## Finding the biaxial strain in the plane normal to [001] that gives HfO2 (P2_1/c) a chosen minimum direct gap

This search asks which biaxial strain in the plane normal to [001] gives HfO2 (P2_1/c) a minimum direct gap of 4.80 eV, with a tolerance of 0.03 eV. The answer comes from a series of calculations with r2SCAN in the unnamed plane-wave code. Only -2.65, -0.62, -0.47 and 0 % are available as settings for the runs, and any answer must be chosen from among them.

Our first calculation, at -0.62 %, yields 4.71 eV. The value is below the target. Since one run does not show the direction, we try -0.47 % next and get 4.70 eV. Using a straight line through the last two points, we estimate that the target lies at about -1.97 %. The run at -2.65 %, the nearest available setting, yields 4.87 eV. The search stops at this point because the target 4.80 eV falls between the results of the neighbouring settings -2.65 % and -0.62 %, and both lie outside the tolerance. The closer one is -2.65 %, giving 4.87 eV. Interpolating along a straight line between the two results places the target at about -1.76 %.

Before moving on, let us collect the runs we have just described in one table, keeping the order in which they were done.

```
strain (%)  minimum direct gap (eV)
-0.62                          4.71
-0.47                          4.70
-2.65                          4.87
```